Selecting crystals of space group F-43m that contain tungsten by mean nearest-neighbour distance

This entry seeks, among 11 crystals of space group F-43m that contain tungsten, one with a mean nearest-neighbour distance of 2.55 Å, within 0.02 Å. The mean nearest-neighbour distance is calculated for one candidate at a time with PBE in VASP.

Known values of mean atomic mass for all candidates are listed below.

| candidate | mean atomic mass (u) |
|---|---|
| KLaMgWO6 | 48.21 |
| TaCo4W | 100.09 |
| TiAlWMo | 88.66 |
| KMgNbWO6 | 43.61 |
| RbSrLaWO6 | 59.18 |
| CsRbW4O12 | 63.65 |
| TaNiWMo | 129.86 |
| TiRh4W | 107.22 |
| KCaNbWO6 | 45.19 |
| KSrNbWO6 | 49.95 |
| TiCu4W | 80.98 |

Earlier results for crystals of space group F-43m that contain tungsten show that those with a higher mean atomic mass mostly have a larger mean nearest-neighbour distance. This guides the choice among the candidates. A first calculation, for KCaNbWO6, yields 2.15 Å. Since the result falls short of the target, TiAlWMo follows, its mean atomic mass being higher at 88.66 u. The result is 2.73 Å. On a straight line through the previous two results, the target falls at a mean atomic mass of about 75.17 u. Next is TiCu4W (80.98 u), giving 2.56 Å. The search ends here, since this crystal meets the target of 2.55 Å.